The question here concerns C (diamond): for what biaxial strain in the (111) plane is its volume per atom equal to 5.319 Å³, within 0.020 Å³? I address it with GFN1-xTB, as implemented in tblite. The available data are limited to the settings -2.4, -1.2, 0, +1.2 and +2.4 %.

The first run, at 0 %, gives 5.566 Å³.

The search has so far produced a value that is too high. As stretching a crystal usually gives it more volume, the setting to try next is -1.2 %. Its result is 5.447 Å³.

On a linear estimate from the last two runs, the target lies at about -2.5 %. The next run was therefore at -2.4 %, which is as close as the settings allow, and it gives 5.330 Å³.

That is close enough to 5.319 Å³, and the search is complete.

Every run mentioned above is listed in the next table, in the sequence in which I carried them out.

| strain (%) | volume per atom (Å³) |
|---|---|
| 0 | 5.566 |
| -1.2 | 5.447 |
| -2.4 | 5.330 |